## Reaching a wanted mean nearest-neighbour distance in Li2SnF6 (P321) by adjusting the share of Sn replaced by Si

Our aim is to find the share of Sn replaced by Si at which Li2SnF6 (P321) has a mean nearest-neighbour distance of 1.818 Å, within 0.010 Å. To this end we carry out a series of r2SCAN+D3(BJ) calculations in the unnamed plane-wave code. Here the choice is limited: a run can be performed at 0, 33.3, 66.7 and 100 %, and at no other setting.

We begin at 100 %, where the calculation yields 1.747 Å.

A value that is too low at an end of the range tells us which way to go, since settings exist on one side only. The next step is 66.7 %, and this run gives 1.813 Å.

Since this is within the tolerance of the target, the search ends at this point.